Problem: which of 11 crystals of four elements has a formation energy of −1.4742 eV/atom, to within 0.1000 eV/atom? We calculate the formation energy with MACE-MPA-0 in MACE, one candidate at a time.

The table below lists the mean nearest-neighbour distance for each candidate, taken from earlier calculations.

| candidate | mean nearest-neighbour distance (Å) |
|---|---|
| InAg9SnSb (P4mm) | 3.01 |
| TaWSi2Ge2 (Cm) | 2.67 |
| Ge2Sb2Te3S2 (Cm) | 2.70 |
| NbVCN (R3m) | 2.12 |
| SrCaHf2O6 (P4/mmm) | 2.23 |
| Zn3HgTe2Se2 (Pm) | 2.58 |
| LaGdTeO2 (P3m1) | 2.50 |
| Cr2AlSbSe6 (R3) | 2.58 |
| Ni3Pt3Si2Ge (Pm) | 2.36 |
| Lu2ScGaS6 (P-6m2) | 2.51 |
| Zr2HfCN2 (P-3m1) | 2.28 |

Among crystals of four elements, a larger mean nearest-neighbour distance has so far mostly gone with a higher formation energy. This guides the choice of the next candidate.

The first calculation, for LaGdTeO2, gives −3.0086 eV/atom.

The result is below target, so TaWSi2Ge2, with a larger mean nearest-neighbour distance of 2.67 Å, is next. It gives −0.2039 eV/atom.

The value exceeds the target, so Lu2ScGaS6, with a smaller mean nearest-neighbour distance of 2.51 Å, comes next and gives −1.5465 eV/atom.

The search ends here, since this is the crystal we wanted.